# Search over thickness of a film with (110) faces for the mean nearest-neighbour distance of MgCuSn (half-Heusler)

Search over thickness of a film with (110) faces for MgCuSn (half-Heusler). Goal: mean nearest-neighbour distance = 2.630 Å within 0.002 Å. Runs: PBEsol, GPAW 26.7.0. Runs are available only at 4.4, 6.5, 8.7 and 10.9 Å.

Run 1, at 6.5 Å: 2.622 Å. Below target, direction unknown from one point. Second run at 10.9 Å gives 2.631 Å. This is within the tolerance around the target of 2.630 Å, so the search ends here after two runs.